**Identification of a crystal with a target transverse speed of sound among elemental crystals**

Among 13 elemental crystals, the one with a transverse speed of sound of 3.330 km/s, within 0.100 km/s, was sought. The transverse speed of sound was calculated for one candidate at a time at the AM05 level with SIESTA 5.4.2.

Earlier calculations provide the mean nearest-neighbour distance for every candidate. These values are given below.

| candidate | mean nearest-neighbour distance (Å) |
|---|---|
| Co (fcc) | 2.449 |
| Te (P3_221) | 2.941 |
| Si (I4_1/amd) | 2.479 |
| C (diamond) | 1.543 |
| Ge (diamond) | 2.484 |
| Cu (fcc) | 2.510 |
| Fe (bcc) | 2.409 |
| Al (fcc) | 2.818 |
| Cr (bcc) | 2.437 |
| W (bcc) | 2.733 |
| Mo (bcc) | 2.711 |
| Hf (fcc) | 3.122 |
| Sc (fcc) | 3.228 |

Among elemental crystals, a larger mean nearest-neighbour distance has been found in earlier results to go mostly with a lower transverse speed of sound, and the selection was guided accordingly.

For Ge, the first candidate, the transverse speed of sound was calculated as 3.117 km/s. As the value was too low, Co was taken next because of its smaller mean nearest-neighbour distance of 2.449 Å. A value of 3.427 km/s was obtained. Agreement within the tolerance was thereby obtained, and the search among the crystals was ended after two runs.